The aim is to find the biaxial strain in the (0001) plane at which MgZnO2 (P3m1) has a mean nearest-neighbour distance of 1.958 Å, to within 0.001 Å. Runs are made with rigid-ion Morse in LAMMPS. Possible runs are restricted to the settings -2.25, -1.5, -0.75 and 0 %.

The first run, at -1.5 %, gives 1.962 Å. The value so far is too high. Since stretching a crystal usually moves its atoms apart, the next setting should lie on the side that corrects this, so the next run uses -2.25 %. It gives 1.958 Å. This is within the tolerance, so the search stops here.